The aim is to find, among 10 crystals of space group Pm-3m, one with a maximum zone-centre phonon frequency without LO shift of 762.85 cm⁻¹, to within 9.00 cm⁻¹. The maximum zone-centre phonon frequency without LO shift is calculated with HSE06 in the unnamed plane-wave code, one candidate at a time.

The bulk modulus of each candidate, from earlier calculations, is listed below.

```
candidate  bulk modulus (GPa)
Y3AlO                    88.3
NbV3C4                  334.8
Y3InO                    85.6
Zr3HfCN3                269.5
Y3ZnN                    85.5
Sc3ZnO                  107.1
Lu3MgO                   75.6
MgSc3O                   90.9
HfTa3CN3                340.7
Y3GaO                    89.4
```

In crystals of space group Pm-3m, as earlier results show, a higher maximum zone-centre phonon frequency without LO shift mostly accompanies a higher bulk modulus. The search uses this as a guide.

A first calculation, for Sc3ZnO, gives 495.16 cm⁻¹. Below target. Next is NbV3C4, whose bulk modulus is higher, at 334.8 GPa. It returns 763.56 cm⁻¹. The result is close enough to the target, and the search among crystals stops here.